Using PET-OMat-S in UPET, we look for the strain along [001] under uniaxial stress at which the density of CuAu3Sn4 (P2/m) equals 10.34 g/cm³ to within 0.01 g/cm³. Keep in mind that calculations are available only at -3, -1.5, 0, +1.5 and +3 %, so the answer has to be one of these settings.

Starting at 0 %, we find 10.28 g/cm³. So far the result is too low. Recall that stretching a crystal usually lowers its density. Following that, we try -1.5 % next and obtain 10.34 g/cm³. That is close enough to the target of 10.34 g/cm³, and the search ends after two runs.